Target: a band gap of 3.998 eV for AlN (wurtzite), with a tolerance of 0.010 eV. We vary the thickness of a film with (10-10) faces and calculate each case with HSE06@PBE in GPAW 26.7.0. The atoms sit where a prior PBEsol relaxation put them. The available runs are at 8.1, 10.8, 13.5 and 16.2 Å only.

We start at 13.5 Å and get 3.969 eV. Too low, and with a single point the direction is unclear. A second run at 8.1 Å gives 3.791 eV. The result moved away from the target, so the next run is at 16.2 Å, the other way: 4.001 eV. That is within the tolerance, so the search stops here.

All the runs so far appear below, from first to last.

```
thickness (Å)  band gap (eV)
13.5                   3.969
8.1                    3.791
16.2                   4.001
```